Picking one of the crystals of three elements by its density

Which of 10 crystals of three elements has a density of 4.63 g/cm³, within 0.30 g/cm³? To find out, I calculated the density for one candidate at a time. I used AM05 in SIESTA. The mean atomic mass is already known for every candidate. It is listed in the table below.

<table>
<tr><th>candidate</th><th>mean atomic mass (u)</th></tr>
<tr><td>Al10NiMo (P312)</td><td>35.4</td></tr>
<tr><td>HfPdSi (Pnma)</td><td>104.3</td></tr>
<tr><td>NaPF6 (Fm-3m)</td><td>21.0</td></tr>
<tr><td>MgHg2O3 (Cmc2_1)</td><td>78.9</td></tr>
<tr><td>HfPbO3 (cubic perovskite)</td><td>86.7</td></tr>
<tr><td>SiGe2Pb (Pmm2)</td><td>95.1</td></tr>
<tr><td>LiTi2S4 (spinel)</td><td>33.0</td></tr>
<tr><td>MgCu2O3 (Pmmn)</td><td>33.2</td></tr>
<tr><td>MnInNi2 (Heusler)</td><td>71.8</td></tr>
<tr><td>AlWN2 (P3m1)</td><td>59.7</td></tr>
</table>

Earlier results for crystals of three elements show a trend. Those with a higher mean atomic mass mostly have a higher density. We use this to guide the choice. The first crystal to be calculated is HfPbO3. It gives 10.27 g/cm³. This result is too high. So the next candidate should have a lower mean atomic mass. I chose LiTi2S4, with a mean atomic mass of 33.0 u. It gives 3.00 g/cm³. I drew a straight line through the last two results. It meets the target at a mean atomic mass of roughly 45.0 u. Al10NiMo is nearest to this, with 35.4 u, and gives 3.96 g/cm³. This is too low. The next choice is AlWN2, which has a higher mean atomic mass of 59.7 u. Its result is 8.98 g/cm³. After four runs, no matching crystal was found. The search rule and the earlier results set the expected mean atomic mass between 35.4 u and 59.7 u. However, no untried candidate has a mean atomic mass in this interval. The nearest result belongs to Al10NiMo, with a value of 3.96 g/cm³.